The target is a mean nearest-neighbour distance of 2.5763 Å (within 0.0010 Å) for NbCu2 (P6_422). Calculations with PBE in VASP 6.6.1 locate the required pressure. Within this study, simulations are restricted to 0, 1.5, 3 and 4.5 GPa.

The first run, at 1.5 GPa, gives 2.5927 Å. The value so far is too high. Since pressure usually brings the atoms closer together, the next run uses 3 GPa and gives 2.5846 Å. Linear estimation from the last two points suggests about 4.5 GPa, so 4.5 GPa is run next, yielding 2.5770 Å. Agreement with the target of 2.5763 Å is within the tolerance, which concludes the search after three runs.